# The strain along [010] under uniaxial stress required for a prescribed mean nearest-neighbour distance in HfMoN2 (Pnnm)

For HfMoN2 (Pnnm), I determine with PBEsol calculations in VASP the strain along [010] under uniaxial stress at which the mean nearest-neighbour distance comes to 2.2218 Å within 0.0005 Å. For this question I was limited to -1, -0.5, 0, +0.5 and +1 %.

A first calculation at −0.5 % results in 2.2137 Å.
At this point my result was too low. It is known that stretching a crystal usually moves its atoms apart, so the next setting I chose was +0.5 %, and it yielded 2.2192 Å.
Following a straight line through the last two runs, the target should lie near +0.97 %. The nearest available setting, +1 %, gives 2.2220 Å.
The result agrees with 2.2218 Å within the tolerance, which concluded the search. In total I made three runs.